Searching films with (110) faces for a target electron affinity

This search goes through 9 films with (110) faces to find one with an electron affinity of 5.090 eV within 0.070 eV. Candidates are calculated one by one using rSCAN in GPAW 26.7.0. Structure relaxation was done beforehand, using r2SCAN. From earlier calculations we already know the band gap of every candidate. The values are collected here:

| candidate | crystal structure | film | band gap (eV) |
|---|---|---|---|
| HgSe(110) | zinc blende | 4.3 Å | 1.394 |
| Al3As2P(110) | – | 12 Å, P at the surface | 1.360 |
| AlAs(110) | zinc blende | 10.1 Å | 1.155 |
| SnC(110) | zinc blende | 8.9 Å, H-capped | 2.071 |
| AgGaS2(110) | I-42d | 12.0 Å | 2.038 |
| GaP(110) | zinc blende | 5.8 Å | 0.707 |
| NaLiSiH6(110) | F-43m | 10.0 Å | 2.266 |
| Al3As2N(110) | – | 12 Å, N at the surface | 0.219 |
| Al3SbAs2(110) | – | 12 Å, Sb at the surface | 0.719 |

The choice is guided by what earlier results show for films with (110) faces: where the band gap is larger, the electron affinity is mostly smaller.

Our first candidate, AgGaS2(110), gives an electron affinity of 4.264 eV. That is too low, so we move to a crystal with a smaller band gap: Al3As2P(110), at 1.360 eV. It gives 4.325 eV. To bring the result up, we choose GaP(110), whose band gap of 0.707 eV is smaller. Its result is 5.042 eV. Its value is close enough to 5.090 eV, which makes it the crystal we wanted. The search took three runs.